We look for the biaxial strain in the (10-10) plane that brings the density of Al11InO17 (P6_3/mmc) to 3.73 g/cm³ (tolerance 0.01 g/cm³), using r2SCAN+rVV10 in the unnamed code. Runs are possible only at -1, 0, +1 and +2 %.

A run at 0 % opens the search with 3.68 g/cm³.

The value so far is too low. Since stretching a crystal usually lowers its density, the next run uses −1 %. It gives 3.73 g/cm³. With this result inside the tolerance, the search ends. It takes two runs in all.